We ask at which biaxial strain in the (001) plane the density of TaC (rock salt) reaches 14.654 g/cm³, within 0.030 g/cm³, and answer this with PBE calculations in VASP. Runs are available at -2.4, -1.6, -0.8 and 0 % and at no other settings.

Beginning at 0 %, we find 14.266 g/cm³.

The value so far is too low. Since stretching a crystal usually lowers its density, the next run moved to −1.6 %, which gave 14.633 g/cm³. This meets the target of 14.654 g/cm³ within the tolerance, which concludes the search.